### Which biaxial strain in the (001) plane gives the density we want for SrNb2PbO6 (P4/mmm)

Goal: find the biaxial strain in the (001) plane that brings the density of SrNb2PbO6 (P4/mmm) to 6.80 g/cm³, give or take 0.01 g/cm³. Method: PBE, code: Quantum ESPRESSO. Only 0, +1, +2 and +3 % are available as settings for a run.

Our first setting is 0 %. It gives 7.08 g/cm³. The current result is too high. It helps to recall that stretching a crystal usually lowers its density. Following that, we moved to +1 %, with a result of 6.99 g/cm³. A linear estimate from the last two runs points to about +3.1 %. We run at the closest available setting, +3 %, and get 6.80 g/cm³. That is close enough to 6.80 g/cm³ to count, so the search ends after three runs.